Finding the thickness of a film with (11-20) faces that gives GaAlAs2 (P3m1) a chosen ionisation energy

In this search, the setting that changes is the thickness of a film with (11-20) faces, and the goal is an ionisation energy of 5.25 eV for GaAlAs2 (P3m1), within 0.02 eV. All runs use PBEsol in SIESTA. The atomic positions and cell shapes come from an earlier relaxation with PBE, a different method from the one used for the values themselves. Only the following settings can be computed: 4, 6.1, 8.1 and 10.1 Å.

The first run, at 4 Å, gives 5.56 eV. The first run already used a setting at one end of the available range, and its result came out too high. That leaves only settings on one side to try, so the next run uses 8.1 Å. It gives 5.33 eV. The last step went the right way but not far enough, so the next run is at 10.1 Å, further on. It gives 5.24 eV. The value now falls within the accepted range around the target, so the search is complete after three runs.